The question is which biaxial strain in the (001) plane brings the minimum direct gap of HfSnO4 (Cmmm) to 2.286 eV, within 0.010 eV. Calculations with PBEsol in VASP 6.6.1 answer it. The set of possible settings is limited to 0, +0.8, +1.6 and +2.4 %.

At +0.8 %, the first result is 2.224 eV. The value falls short of the target. One run cannot show which way to go. A second run at 0 % gives 2.291 eV. The value falls inside the tolerance. The search took two runs in all. Exactly 2.286 eV corresponds to about +0.060 %, by interpolation between runs.